For CdGeI6 (single layer), at which biaxial strain in its plane does the ionisation energy come to 6.042 eV within 0.007 eV? This is settled by PBE+rVV10L calculations in VASP. Before these calculations, all structures were relaxed with PBEsol. For reference, the available settings are -0.8, 0, +0.8 and +1.6 %, and no others.

We begin at +0.8 %, which gives 6.090 eV. The value is above the target. With only one point the direction is unknown, so we try +1.6 %, which gives 6.133 eV. By a linear estimate the target sits at about -0.09 %, so the next run is at the nearest available setting, 0 %. Result: 6.042 eV. This meets the target of 6.042 eV to within the tolerance, and the search ends.